## Which pressure gives Si3GeC4 (P3m1) the right lattice parameter c

The question here is at which pressure the lattice parameter c of Si3GeC4 (P3m1) reaches 10.4327 Å, within 0.0100 Å. We'll answer it with CHGNet 0.3.0 calculations in the chgnet package. We can only run it at 0, 5, 10 and 20 GPa, so those are the settings to pick from.

The first run, at 0 GPa, gives 10.4935 Å. The value so far is too high, and we know that pressure usually shortens the lattice parameters. That points us to 5 GPa, which gives 10.4290 Å. That's within the tolerance of the target, so we can stop here.